## The volume per atom of crystals of space group P2_1: finding a match to a target

Among 12 crystals of space group P2_1, one with a volume per atom of 15.42 Å³, within 0.10 Å³, is sought. Candidates are calculated one at a time with PBE+U in VASP.

The table lists the known mean atomic mass of every candidate.

| candidate | mean atomic mass (u) |
|---|---|
| Ba2GaFeF9 | 43.9 |
| Ca2Al3NiO8 | 24.8 |
| CaLaCo3O7 | 39.0 |
| KGdGeS4 | 56.7 |
| LiNiAs2O7 | 29.8 |
| CrFe2Pb3O8 | 65.2 |
| FeI2O6 | 45.1 |
| CrTlOF3 | 54.9 |
| MnI2O6 | 45.0 |
| Ca3MnCr2O8 | 29.1 |
| HfVF7 | 40.3 |
| Ba2Al3NiO8 | 38.7 |

For crystals of space group P2_1, earlier results link a higher mean atomic mass to a larger volume per atom in most cases, which guides the choice of candidate.

The first candidate is LiNiAs2O7, with a volume per atom of 13.03 Å³.

That is too low, so a crystal with a higher mean atomic mass comes next: Ba2Al3NiO8, with 38.7 u. It gives 15.49 Å³.

The search therefore ends here with the crystal sought.